At which biaxial strain in its plane does HfTiS6 (single layer) reach a minimum direct gap of 0.650 eV, within 0.010 eV? PBE calculations in GPAW 26.7.0 answer this. Each structure was first relaxed with PBEsol. The search is restricted to the settings -2, -1, 0, +1 and +2 %.

The run at 0 % comes out at 0.598 eV. Too low, and one run shows no direction, so a second run follows at −2 %: 0.315 eV. Wrong direction, so the next run goes to the other side, at +1 %: 0.627 eV. Not far enough yet. Further on, at +2 %, the result is 0.654 eV. This matches 0.650 eV within the tolerance. The search ends after four runs.